**Screening crystals that contain aluminium for a given formation energy**

A formation energy of −0.5597 eV/atom, within 0.0300 eV/atom, is sought among 11 crystals that contain aluminium. Candidates are calculated one after another with r2SCAN+D4 in the unnamed code. The volume per atom of every candidate is known from earlier calculations. It is listed in the following table.

| candidate | structure | volume per atom (Å³) |
|---|---|---|
| AlAgSiTe4 | I-4 | 30.522 |
| AlGaS3 | R3c | 17.498 |
| Al2GaSbAs2 | P3m1 | 24.707 |
| Al4Se3S | P3m1 | 24.304 |
| Al2PN | Pmn2_1 | 14.517 |
| AlAuS2 | P6_3/mmc | 19.135 |
| AlGa4InP6 | R3 | 20.920 |
| AlGaTeSe | P3m1 | 27.892 |
| Zn2AlCuTe4 | I-42m | 27.622 |
| Al4BiSbAs2 | R3m | 26.388 |
| AlCl3 | C2/m | 22.372 |

For crystals that contain aluminium, earlier results link a larger volume per atom with a higher formation energy in most cases. The choice of the next candidate followed this rule.

First, Al2PN is tried. It gives a formation energy of −0.9125 eV/atom.

This falls short of the target. AlGaS3 is chosen next, since its volume per atom of 17.498 Å³ is larger. The result is −1.0129 eV/atom.

The value for AlGaS3 moved away from the target, against expectation. The volume per atom is therefore not the whole story. The search goes on. To bring the value up I need a larger volume per atom, so I calculate AlCl3 (22.372 Å³) and find −1.8348 eV/atom.

For AlCl3, the value went the wrong way. So the volume per atom alone does not decide the result. The search goes on. With the result below the target, we turn to a larger volume per atom. The candidate AlGaTeSe has a volume per atom of 27.892 Å³ and gives −0.5695 eV/atom.

This is the crystal that was looked for. No further crystals were checked.